Of 13 crystals that contain barium, I want the one whose formation energy is −0.499 eV/atom, within 0.100 eV/atom. Calculations with r2SCAN in the unnamed code are done for one candidate at a time.

The volume per atom of each candidate is known from earlier calculations and is listed below.

| candidate | volume per atom (Å³) |
|---|---|
| BaCa3Cl4F4 (I4mm) | 18.96 |
| BaSrSi4 (C222_1) | 24.41 |
| Ba3GaO5 (I4/mcm) | 17.19 |
| BaZrAg2Te4 (Cmm2) | 35.23 |
| BaCaTi2O6 (Amm2) | 12.26 |
| BaAg2Ge2 (I4/mmm) | 22.99 |
| BaAlGe (P-6m2) | 28.48 |
| BaRh2 (cubic Laves) | 20.23 |
| BaSO3 (P2_1/m) | 16.37 |
| BaCaNb2O6 (P4/mmm) | 13.27 |
| BaAg2O2 (I4_1/amd) | 18.54 |
| Ba4MgO5 (I4/m) | 18.78 |
| Ba2TiPbO6 (Fm-3m) | 14.13 |

For crystals that contain barium, earlier results suggest that a larger volume per atom mostly goes with a higher formation energy, and the choice of candidates follows this.

BaCaNb2O6 is calculated first and gives −3.051 eV/atom. Below target. The next choice is BaAlGe, with a larger volume per atom of 28.48 Å³, giving −0.574 eV/atom. The search is complete after two runs, since this crystal is the one that was looked for.